Using PBEsol in Quantum ESPRESSO, we look for the pressure that brings the lattice parameter a of HfNbO4 (P-4m2) to 3.46 Å, with a tolerance of 0.01 Å. The available settings are limited to 0, 5, 10, 15 and 20 GPa.

We start at 0 GPa and get 3.54 Å. Our current value is too high, and pressure usually shortens the lattice parameters. The search therefore moves to 5 GPa, which gives 3.52 Å. The last two runs, joined by a straight line, put the target at roughly 20.0 GPa. At 20 GPa, the closest setting to that, the result is 3.46 Å. This lies within the tolerance around the target of 3.46 Å, and the search stops after three runs.